Question: which of 15 crystals of space group C2/m has an effective hole mass of 1.78 mₑ, within 0.06 mₑ? The effective hole mass is calculated for one candidate at a time, with PBEsol in the unnamed code.

Known band gap values for the candidates, from earlier calculations:

```
candidate	band gap (eV)
LiAu7O4	0.4
Sc4Al3N7	0.3
Sc2Se3	0.6
YAlN2	0.6
SrCaZn4P4	0.7
NaIn3Ag2S6	0.3
Sc6InN7	0.5
Mg5Cd2O7	1.6
Cd5PbS6	0.3
AlGaO3	3.3
LiNbO3	3.7
Cs2NbW2SbO12	2.9
In2Ge2O7	2.0
Si3SnO8	3.4
La2GaAg3O6	2.1
```

Among crystals of space group C2/m, a larger band gap mostly goes with a larger effective hole mass, according to earlier results. The choice follows this.

The first calculation, for YAlN2, gives 0.52 mₑ. The result lies below the target. The next candidate therefore has a larger band gap: La2GaAg3O6, at 2.1 eV, which gives 1.54 mₑ. On a linear estimate, the required band gap is about 2.5 eV. The nearest remaining crystal, Cs2NbW2SbO12 with 2.9 eV, gives 1.75 mₑ. Match found. The search ends with this crystal.